**Screening crystals that contain germanium for a target minimum direct gap**

Out of 12 crystals that contain germanium, the goal is one with a minimum direct gap of 3.795 eV, within 0.080 eV. Candidates are calculated one after another with r2SCAN in GPAW. The crystal structures were relaxed beforehand with PBEsol, not with the method used for these values. For each candidate the mean atomic mass is already available:

| candidate | mean atomic mass (u) |
|---|---|
| TaAlGe2O6 (P4/mmm) | 44.92 |
| GeSnS2 (Pm) | 63.86 |
| In2Ge2O7 (C2/m) | 44.26 |
| SiGe (Cc) | 50.36 |
| MgZnGe2O6 (R3) | 33.09 |
| RbGeI2Br (Cm) | 98.36 |
| SiGe3 (P-4m2) | 61.49 |
| Ge3SnSe4 (Cm) | 81.56 |
| Nb2GeO6 (R3) | 39.38 |
| Li2GePbSe4 (I-4) | 76.20 |
| Si3Ge (P3m1) | 39.22 |
| SrAlGeH (P3m1) | 47.06 |

For crystals that contain germanium, previous results suggest that the mean atomic mass and the minimum direct gap tend to move in opposite directions. So a candidate with a higher mean atomic mass is likely to have a smaller minimum direct gap.

I started with In2Ge2O7, which gives 2.693 eV. We are below the target, so I chose MgZnGe2O6, which has a lower mean atomic mass (33.09 u). The calculation gives 3.772 eV. So this crystal is the one, found after two runs.